Screening crystals that contain zirconium for a target bulk modulus

Question: which of 10 crystals that contain zirconium has a bulk modulus of 222 GPa, within 5 GPa? The bulk modulus is calculated with PET-OMat-S in UPET, one candidate at a time.

The table lists the volume per atom of each candidate, as known from earlier calculations.

| candidate | structure | volume per atom (Å³) |
|---|---|---|
| ZrCoGe2 | Pmc2_1 | 16.5 |
| CaZrC4 | C2/m | 13.1 |
| Zr2HfN3 | Immm | 12.0 |
| ZrTa3Si3Ge | Pm | 16.3 |
| ZrHf2WC4 | C2/m | 12.0 |
| Zr3WO8 | P-4m2 | 11.2 |
| ZrHfSi2 | P2_1/m | 17.4 |
| ZrHf2PdSi4 | Pm | 17.0 |
| Zr3CN2 | P6_3/mmc | 12.5 |
| ZrTi3Co4Sb4 | P-43m | 17.5 |

For crystals that contain zirconium, earlier results suggest that the bulk modulus is mostly lower where the volume per atom is larger, so the choice follows the volume per atom.

First candidate: Zr2HfN3, with a bulk modulus of 241 GPa.

The result is too high. Next comes CaZrC4, whose volume per atom is larger (13.1 Å³). It gives 102 GPa.

To go up, the next choice is Zr3CN2, whose volume per atom of 12.5 Å³ is smaller. It gives 225 GPa.

With this result the search has found its crystal, after three runs.